### Finding the biaxial strain in the (001) plane that gives AlGa2As3 (Imm2) a chosen strain normal to the plane

At which biaxial strain in the (001) plane does the strain normal to the plane of AlGa2As3 (Imm2) come to -1.290 %, within 0.100 %? The following runs with PBE in CP2K 2026.2 settle this. The available settings are -1.5, -0.75, +0.75 and +1.5 %. Calculations at any other setting cannot be requested.

We start at +0.75 % and obtain -0.648 %. So far the result is too high, and a crystal that is stretched in a plane usually gets thinner across it. The search therefore moves to +1.5 %, on the side that corrects this, and obtains -1.308 %. The result is within the tolerance, which ends the search. Exactly -1.290 % would correspond to about +1.480 %, interpolated between the runs.